The question is at which biaxial strain in the (001) plane the mean nearest-neighbour distance of BaSrFeBiO6 (F-43m) reaches 2.122 Å, within 0.001 Å. Calculations with PBEsol in VASP are used to answer it. Calculations are available only at 0, +1.2, +2.4 and +3.6 %.

A first run at +3.6 % gives 2.129 Å. The value so far is too high. It is known that stretching a crystal usually moves its atoms apart. The next run therefore uses +1.2 %, which gives 2.117 Å. Fitting a straight line through the last two runs suggests about +2.2 %. At +2.4 %, the nearest available setting, the value is 2.122 Å. This result is within the tolerance. No further run is needed.